Selecting one of the crystals of space group R3m by its mean nearest-neighbour distance

The question here is which of 13 crystals of space group R3m has a mean nearest-neighbour distance of 2.6091 Å, to within 0.0200 Å. I calculated the mean nearest-neighbour distance of the candidates one after another with optB88-vdW, using CP2K 2026.2. The mean atomic mass of each candidate is already known and is listed in the table below.

| candidate | mean atomic mass (u) |
|---|---|
| In2AsP | 83.88 |
| MoTe2 | 117.05 |
| Ge2BiSbSe5 | 96.76 |
| NbSe2 | 83.62 |
| In7Sb2P5 | 85.87 |
| MgPbS2 | 73.91 |
| NaYI2F2 | 67.28 |
| AlGa4P5 | 46.07 |
| HfTi3CN3 | 47.02 |
| ZnCdSe2 | 83.93 |
| Al6GaBiAs6 | 63.58 |
| SrPbPI | 113.17 |
| NbWSiC | 79.21 |

I chose candidates using a trend seen in earlier results for crystals of space group R3m: those with a higher mean atomic mass mostly also have a larger mean nearest-neighbour distance.

The search opened with HfTi3CN3, which yielded 2.1584 Å.

This is too low, so I turned to a crystal with a higher mean atomic mass: In7Sb2P5, whose mean atomic mass is 85.87 u. It gave 2.6274 Å.

This matches the target of 2.6091 Å within the tolerance, so the search ended here after two runs.